What pressure brings the lattice parameter a of Ba3WS6 (Fm-3m) to 10.30 Å? We accept anything within 0.01 Å and find it with PBEsol calculations in VASP. The settings we can run are 0, 1.5, 3 and 4.5 GPa, and those are the only ones available to us.

We begin at 3 GPa, which gives 10.22 Å. Here the physics tells us where to go: pressure usually shortens the lattice parameters. Our value is too low, so we step to 1.5 GPa and get 10.30 Å. That is within the tolerance of the target, so the search ends here.